Using the unnamed code with PBEsol, the density of states near the Fermi level is calculated for one of 13 films that contain niobium after another, until one comes within 0.020 states/eV per atom of 0.471 states/eV per atom.

The table below lists the mean nearest-neighbour distance of each candidate, taken from earlier calculations.

```json
[
  {"candidate": "NbAl2Ni(100)", "crystal structure": "I-4m2", "film": "7.5 Å", "mean nearest-neighbour distance (Å)": 2.508},
  {"candidate": "TaNbAsP(010)", "crystal structure": "Imm2", "film": "5.1 Å", "mean nearest-neighbour distance (Å)": 2.497},
  {"candidate": "NbW(010)", "crystal structure": "Cmmm", "film": "11.3 Å", "mean nearest-neighbour distance (Å)": 2.732},
  {"candidate": "TaNb3V2C6(100)", "crystal structure": "C2/m", "film": "13.8 Å", "mean nearest-neighbour distance (Å)": 2.105},
  {"candidate": "NbCd3(111)", "crystal structure": "–", "film": "12 Å, Cd at the surface", "mean nearest-neighbour distance (Å)": 2.937},
  {"candidate": "NbSiAs(100)", "crystal structure": "P4/nmm", "film": "8.7 Å", "mean nearest-neighbour distance (Å)": 2.562},
  {"candidate": "ZrTiNbN3(11-20)", "crystal structure": "P3m1", "film": "6.2 Å", "mean nearest-neighbour distance (Å)": 2.044},
  {"candidate": "NbVC2(11-20)", "crystal structure": "P-6m2", "film": "7.3 Å", "mean nearest-neighbour distance (Å)": 2.020},
  {"candidate": "Nb2W(001)", "crystal structure": "I4/mmm", "film": "14.6 Å", "mean nearest-neighbour distance (Å)": 2.743},
  {"candidate": "NbMoAs2(10-10)", "crystal structure": "P-3m1", "film": "11.5 Å", "mean nearest-neighbour distance (Å)": 2.507},
  {"candidate": "TaNb3S8(100)", "crystal structure": "Cmmm", "film": "12.7 Å", "mean nearest-neighbour distance (Å)": 2.372},
  {"candidate": "Nb5CN4(110)", "crystal structure": "I4/m", "film": "9.9 Å", "mean nearest-neighbour distance (Å)": 2.083},
  {"candidate": "ZrTi2NbN4(11-20)", "crystal structure": "R3m", "film": "7.7 Å", "mean nearest-neighbour distance (Å)": 2.048}
]
```

The choice here is guided by earlier results for films that contain niobium, where a larger mean nearest-neighbour distance has mostly come with a higher density of states near the Fermi level.

1. Starting with NbMoAs2(10-10), the calculation gives 0.561 states/eV per atom.
2. That is above the target. Next comes TaNb3S8(100), with a smaller mean nearest-neighbour distance of 2.372 Å, and it gives 0.555 states/eV per atom.
3. That is too high, so the next candidate has a smaller mean nearest-neighbour distance: TaNb3V2C6(100), with 2.105 Å. It gives 0.459 states/eV per atom.

So this is the crystal in question, and the search stops after three runs.